Which pressure brings the lattice parameter a of ScHO2 (Cmc2_1) to 3.2031 Å, within 0.0030 Å? Calculations with rev-vdW-DF2 in VASP can answer this. No settings other than 0, 2, 4 and 6 GPa can be used for the runs.

At 0 GPa, the calculation gives 3.2536 Å. At this point the result is too high. It is known that pressure usually shortens the lattice parameters, so the search moves to 4 GPa. This gives 3.2184 Å. Drawing a straight line through the two most recent points puts the target near 5.7 GPa, so the next run is at 6 GPa, the closest setting available, and it yields 3.2029 Å. That is close enough to the target of 3.2031 Å, and the search concludes after three runs.